We seek, among 15 crystals of space group Cm that contain nitrogen, a crystal with a band gap of 2.171 eV to within 0.100 eV. Each candidate is calculated in turn with r2SCAN, using VASP 6.6.1.

Earlier calculations provide the mean nearest-neighbour distance for every candidate, as collected below.

```
candidate   mean nearest-neighbour distance (Å)
ScInC3N6                                   1.39
HfCrCN                                     2.17
Al2AsN                                     2.08
TaNb3N4O4                                  1.94
Al2Ga2InN5                                 1.92
Ti3N2O3                                    1.94
Sc5AlInN7                                  2.19
In4AsN3                                    2.24
TaNbAsN                                    2.35
Ta2W4C5N                                   2.20
VW3MoC4N                                   2.16
HfGeSn2N4                                  1.98
Ta5WN3                                     2.13
YScGa4N6                                   1.99
Sc3AlB2N6                                  1.72
```

Earlier results for crystals of space group Cm that contain nitrogen show that those with a larger mean nearest-neighbour distance mostly have a smaller band gap. This guides the choice among the candidates.

For the first candidate, In4AsN3, the band gap is found to be 0.000 eV.

This is too low, so a crystal with a smaller mean nearest-neighbour distance comes next: Sc3AlB2N6, whose mean nearest-neighbour distance is 1.72 Å. It gives 2.471 eV.

This is too high, so a crystal with a larger mean nearest-neighbour distance comes next: Al2Ga2InN5, whose mean nearest-neighbour distance is 1.92 Å. It gives 2.109 eV.

This meets the target 2.171 eV within the tolerance, and the search among the crystals concludes after three runs.